Aim: find the pressure at which TiCo6SiGe5 (P6mm) has a mean nearest-neighbour distance of 2.386 Å, within 0.002 Å. Method: PET-OMat-S, run in UPET. The choice is restricted to 0, 5, 10 and 15 GPa.

Starting at 0 GPa, the value comes out at 2.436 Å.

The value so far is too high. Since pressure usually brings the atoms closer together, the next setting is 5 GPa, on the side this points to. It gives 2.417 Å.

A straight line through the last two runs reaches the target at about 13.2 GPa. The nearest available setting, 15 GPa, gives 2.386 Å.

That meets the target of 2.386 Å within the tolerance, so no further runs are needed.